**Searching crystals that contain zinc for a target band gap**

The task is to find, among 13 crystals that contain zinc, a crystal with a band gap of 1.85 eV, within 0.10 eV. Each candidate is calculated in turn with PBE+D3(BJ) in SIESTA. Structural relaxation was done in a separate step with PBEsol, ahead of these calculations. Below, each candidate is listed with its mean atomic mass, which we already know.

```
candidate,mean atomic mass (u)
ZnSb2O6 (P4_2/mnm),44.99
MgZnGe2O6 (R3),33.09
MgZnSi2O6 (R3),24.18
Mg3ZnSe4 (R-3m),56.77
Mg3Zn5O8 (P3m1),32.99
ZnGa4CdO8 (F-43m),41.76
MgZn3O4 (P3m1),35.56
ZnSnO3 (C2/m),46.42
ZnSiO3 (Ibam),28.29
MgZnO2 (R3m),30.42
MgZn2CdO4 (P3m1),41.43
MgZn7O8 (P3m1),38.12
MgZnSi2O6 (C2/c),24.18
```

Earlier results for crystals that contain zinc show that those with a higher mean atomic mass mostly have a smaller band gap. We use this to guide the choice. The first candidate is MgZnSi2O6 (C2/c), with a band gap of 4.30 eV. We need to come down, so we try a higher mean atomic mass: MgZn2CdO4 at 41.43 u, which gives 0.51 eV. Linear estimate from the last two results: a mean atomic mass of about 35.33 u. The nearest remaining candidate is MgZn3O4, with 35.56 u, and it gives 1.39 eV. The last two results, joined by a straight line, call for a mean atomic mass of about 32.49 u. We take Mg3Zn5O8, the nearest remaining match at 32.99 u, and get 1.39 eV. With the result below the target, the next choice is MgZnO2, which has a lower mean atomic mass of 30.42 u. Its result is 1.85 eV. This crystal is the one we were looking for, and the search stops here.